**Search across crystals of two elements for a given band gap**

This workflow searches 11 crystals of two elements for a band gap of 1.167 eV, accepting results within 0.200 eV. Each candidate is calculated in turn with HSE06 in VASP.

Below, the candidates are listed together with their mean atomic mass, which is known beforehand.

| candidate | structure | mean atomic mass (u) |
|---|---|---|
| TiO2 | rutile | 26.62 |
| ZnS | P4_2/mnm | 48.72 |
| AlTe | rock salt | 77.29 |
| Mg2C | antifluorite | 20.21 |
| Ga6Mo | Fm-3m | 73.47 |
| MgS | NiAs type | 28.18 |
| ZnTe | zinc blende | 96.49 |
| KN3 | R-3m | 20.28 |
| CaPb3 | Cu3Au type | 165.42 |
| CoSi | P2_13 | 43.51 |
| TaPt | CsCl type | 188.01 |

The choice of candidate is guided by earlier results for crystals of two elements: in these, the mean atomic mass and band gap mostly move in opposite directions, so a higher mean atomic mass points to a smaller band gap.

The search starts with TiO2. Its band gap comes out at 3.433 eV. Too high. The next choice is ZnTe, whose mean atomic mass of 96.49 u is higher, and it yields 2.167 eV. Drawing a straight line through the two most recent results points to a mean atomic mass near 151.68 u. We therefore try CaPb3 (165.42 u) and obtain 0.000 eV. After three runs, the workflow stops without finding a suitable crystal. The rule that guided the search, taken together with the values obtained, places the required mean atomic mass between 96.49 u and 165.42 u. No untried candidate lies within that interval. The nearest value came from ZnTe, with 2.167 eV.